I had 8 sheets that contain nickel and wanted one with a maximum atomic spin moment of 1.58 μB, give or take 0.05 μB. Using r2SCAN in the unnamed code, I calculated the maximum atomic spin moment for one candidate after another.

The table below lists the mean nearest-neighbour distance for every candidate, taken from earlier calculations.

| candidate | mean nearest-neighbour distance (Å) |
|---|---|
| CoNiO4 | 1.856 |
| Ga2Ni2S4Br3Cl | 2.349 |
| GaNiS2Cl2 | 2.305 |
| NiBr2 | 2.547 |
| GaNiS2Br2 | 2.366 |
| Ga2Ni2S4BrCl3 | 2.319 |
| GaNiS2BrCl | 2.333 |
| NiCl2 | 2.397 |

To pick the next candidate, I leaned on a pattern seen in earlier results for sheets that contain nickel: where the mean nearest-neighbour distance is larger, the maximum atomic spin moment is mostly larger as well. The search opens with GaNiS2BrCl, whose maximum atomic spin moment turns out to be 0.18 μB. That is too low, so next comes a crystal with a larger mean nearest-neighbour distance: NiBr2, with 2.547 Å. It gives 1.54 μB. This is the crystal I was looking for, and the search ends after two runs.